For BaSrTi2O6 (Cm), the shear strain between [100] and [010] giving an effective electron mass of 0.609 mₑ (within 0.005 mₑ) is determined by a series of WC runs in SIESTA. Calculations are available for 0, +1.5, +3 and +4.5 % only.

The first calculation, at 0 %, results in 0.683 mₑ.

The first run was made at the extreme setting and gave a value that is too high, so only settings on one side remain. The next run, at +1.5 %, gives 0.606 mₑ.

The target of 0.609 mₑ is met within the tolerance, and the search is stopped.